This page tracks a search among 13 crystals of space group P4mm. The goal is a formation energy of −3.23 eV/atom, give or take 0.10 eV/atom. Candidates are calculated one by one with r2SCAN in VASP. The table below shows the mean nearest-neighbour distance for each candidate. These values come from earlier calculations.

| candidate | mean nearest-neighbour distance (Å) |
|---|---|
| MgHfO3 | 2.0067 |
| SnPbI2F2 | 2.7984 |
| SnPbBr2F2 | 2.7245 |
| NbGaRhRu | 2.6250 |
| Cs2Mg2SbP | 3.0758 |
| SrCaZr2O6 | 2.1343 |
| Co2Pd2Si5Ge | 2.5038 |
| CdSn2Pb2Te5 | 3.1108 |
| CaHfSb2S2 | 2.6918 |
| In3Cu3Sn2 | 2.8701 |
| CaTiPb2O6 | 2.0712 |
| SnPbCl2F2 | 2.6722 |
| Ti2CuRu | 2.5799 |

We pick candidates using earlier results for crystals of space group P4mm. In that group, mean nearest-neighbour distances and formation energies mostly rise together. We start with NbGaRhRu. The result is −0.50 eV/atom. Above target. The next choice is CaTiPb2O6, with a smaller mean nearest-neighbour distance of 2.0712 Å. Its result is −2.21 eV/atom. This is too high. So we pick a crystal with a smaller mean nearest-neighbour distance: MgHfO3, at 2.0067 Å. It gives −3.17 eV/atom. The result is close enough to the target. So this crystal is the one we wanted.